## Ba2ZrTiO6 (P4/mmm): finding the pressure that gives a target volume per atom

This study searches for the pressure that brings the volume per atom of Ba2ZrTiO6 (P4/mmm) to 13.347 Å³, to within 0.050 Å³, using CHGNet 0.3.0 calculations in the chgnet package. Runs can be performed at 0, 3, 6 and 12 GPa, and at no settings in between.

A first calculation at 0 GPa returns 14.306 Å³. At this point the result is too high. It is known that pressure lowers the volume per atom. This points the search toward 6 GPa, where the value is 13.787 Å³. According to a straight line through the previous two runs, the target lies at about 11.1 GPa. At 12 GPa, the setting closest to this, the calculation gives 13.363 Å³. The value is close enough to the target, and the search ends after three runs.